The question is which of 13 crystals that contain magnesium has a band gap of 0.987 eV, within 0.090 eV. The band gap is calculated for one candidate at a time with PBEsol in Elk. All structures were relaxed with r2SCAN before these calculations were carried out.

Values of mean atomic mass are known in advance for all candidates and are shown below.

| candidate | mean atomic mass (u) |
|---|---|
| CaMgSnPBr3 (Pmmm) | 64.8 |
| MgSc (CsCl type) | 34.6 |
| MgPt2W (P4/mmm) | 149.6 |
| MgTiPt2 (P4/mmm) | 115.6 |
| Mg3SiTe (Pm-3m) | 45.7 |
| MgHgO2 (R-3m) | 64.2 |
| MgScAg2 (Heusler) | 71.3 |
| MgSe (rock salt) | 51.6 |
| Mg3TeC (Pm-3m) | 42.5 |
| MgPd (CsCl type) | 65.4 |
| MgHf2ZnO6 (R3) | 54.3 |
| CaMg2N2 (P-3m1) | 23.3 |
| Mg3P2 (Pn-3m) | 27.0 |

Previous results on crystals that contain magnesium were used as a guide. For these, a higher mean atomic mass has mostly been accompanied by a smaller band gap.

MgScAg2 was calculated first and gives 0.000 eV.

The value is too low. A candidate with a lower mean atomic mass, Mg3TeC at 42.5 u, was calculated next and yields 0.744 eV.

Taking the last two results as a straight line, the target corresponds to a mean atomic mass of roughly 33.1 u. MgSc (34.6 u) is the nearest remaining candidate, and 0.000 eV is obtained for it.

With MgSc, the value moved away from the target, which the rule of thumb did not predict. Mean atomic mass therefore does not account for everything, and more candidates are tried. To bring the result up, CaMg2N2 was tried, having a lower mean atomic mass of 23.3 u. It gives 2.135 eV.

A linear estimate from the last two results places the target near a mean atomic mass of 29.4 u. The closest remaining candidate is Mg3P2, at 27.0 u, which gives 0.988 eV.

This crystal is thus the one that was sought, found after five runs.